### Search over thickness of a film with (100) faces for a target band gap of SnO2 (rutile)

It is to be determined at which thickness of a film with (100) faces the band gap of SnO2 (rutile) is 1.849 eV, with a tolerance of 0.020 eV. PBEsol calculations in VASP are used for this. For this question, results can be obtained at 4.8, 7.2, 9.5 and 11.9 Å only.

A first run was made at 7.2 Å, giving 1.658 eV. As the value is too low and the direction could not yet be judged, a second run was carried out at 4.8 Å. A value of 1.856 eV was obtained. The tolerance is met, so the search is ended here.